Goal: a Fermi velocity of 16.492 ×10⁵ m/s for Sb (Pm-3m), within 0.030 ×10⁵ m/s, by choice of pressure. The runs are done with rSCAN in GPAW 26.7.0. The choice of settings is limited to 0, 1.5, 3, 4.5 and 6 GPa.

A first run at 0 GPa returns 16.043 ×10⁵ m/s. The first result, taken at an end of the range, was too low. This leaves only one direction open. Running with 1.5 GPa gives 16.196 ×10⁵ m/s.

A straight line through the last two runs reaches the target at about 4.4 GPa. The nearest available setting is 4.5 GPa, which gives 16.484 ×10⁵ m/s. This meets the target of 16.492 ×10⁵ m/s within the tolerance, and the search stops.